Searching crystals of space group Im-3m that contain fluorine for a given density

Here is the search for a density of 3.3 g/cm³, within 0.2 g/cm³, among 9 crystals of space group Im-3m that contain fluorine. Each candidate was calculated in turn with PBE in VASP.

Below is the mean atomic mass of each candidate, which was known beforehand.

```
candidate,mean atomic mass (u)
Zn4F3,45.50
SnF3,43.93
CaB3F4,18.56
CdF4,37.68
Bi3F,161.48
Al3HgF4,44.69
Zr4F,76.78
TaF4,51.39
BeGe6F3,50.18
```

To choose, I relied on what earlier results show for crystals of space group Im-3m that contain fluorine: where the mean atomic mass is higher, the density is mostly higher too.

Starting with SnF3, I got a density of 5.8 g/cm³. The value was above the target. Going to a lower mean atomic mass meant CaB3F4, at 18.56 u, which gave 2.6 g/cm³. The last two results, joined by a straight line, point to a mean atomic mass of about 24.11 u. Among those left, CdF4 is closest with 37.68 u. Its result was 4.3 g/cm³. The search has come to an end without a match. Going by the results so far and the rule that guided the search, the crystal we want should have a mean atomic mass between 18.56 u and 37.68 u, but none of the untried candidates falls in that range. The closest I got was CaB3F4, at 2.6 g/cm³.